The question for this entry: at which biaxial strain in the (001) plane does the phonon-limited electron mobility at 300 K in the strained plane of SnO2 (rutile) reach 278.16 cm²/(V s), within 2.00 cm²/(V s)? We answer it with PBEsol calculations in Quantum ESPRESSO 7.5. Mobilities combine HSE06 bands (VASP) with GGA electron–phonon couplings (Quantum ESPRESSO). Runs are possible only at -3, -2, -1 and 0 %.

Starting point: 0 %, which gives 290.01 cm²/(V s).

The first run sat at one end of the available range and came out too high, so only settings on one side remain. The next run uses -1 % and gives 278.16 cm²/(V s).

This is within the tolerance, and the search is complete after two runs.